Calculations with HSE06 in PySCF, done one candidate at a time, are used to find which of 8 crystals that contain indium has a band gap of 0.464 eV within 0.050 eV. Structural relaxation preceded these calculations and was done with PBEsol.

The mean atomic mass of each candidate is already known:

```
candidate           mean atomic mass (u)
In4As3P (P-43m)                       89
InAlN2 (P-4m2)                        42
AlGaIn2N4 (Pm)                        48
YScIn2N4 (Pmm2)                       52
Al2InSb3 (I-4m2)                      89
Al2InSbAs2 (I-4m2)                    73
Al2In2Sb3P (Pmm2)                     85
Al2In2As3P (Amm2)                     67
```

Among crystals that contain indium, a higher mean atomic mass has mostly gone with a smaller band gap in earlier results, and the search uses this to choose. A first calculation, for InAlN2, yields 2.268 eV. With the result too high, In4As3P is chosen for its higher mean atomic mass of 89 u. It returns 0.471 eV. The search ends here, since this crystal meets the target of 0.464 eV.